Locating the target work function in a screen of films that contain selenium

Using PBEsol in the unnamed plane-wave code, we calculate the work function of 11 films that contain selenium one by one until one reaches 4.774 eV within 0.070 eV. Earlier calculations have already provided the mean nearest-neighbour distance of every candidate:

```
candidate        crystal structure                    film  mean nearest-neighbour distance (Å)
MgZnSe2(10-10)                R-3m                   4.4 Å                                2.456
YSe(001)                 rock salt                  14.2 Å                                2.799
Ni3Se4(001)                   C2/m                  10.5 Å                                2.303
GeSe2(110)                    Pa-3                   7.2 Å                                2.433
LaPbSe2(110)                     –  8 Å, Pb at the surface                                2.961
YbTlSeS(11-20)                 R3m                   4.0 Å                                2.675
PtTeSe(010)                     Cm                   3.9 Å                                2.452
ThBiSe(001)                 P4/nmm                   8.7 Å                                3.113
Ga2AgAsSe2(100)              I-4m2                   8.0 Å                                2.431
TiSe(001)                     Pnma                   6.2 Å                                2.522
Co3Te4Se2(010)                   –  9 Å, Se at the surface                                2.431
```

Among films that contain selenium, a larger mean nearest-neighbour distance has mostly gone with a smaller work function in earlier results, and the choice follows this. Run 1, PtTeSe(010): 4.533 eV. Below target. The next candidate, Co3Te4Se2(010), has a smaller mean nearest-neighbour distance of 2.431 Å and gives 5.036 eV. Too high. We move to a larger mean nearest-neighbour distance and take GeSe2(110) (2.433 Å), which gives 4.807 eV. This crystal fits the target within tolerance, so the search stops here.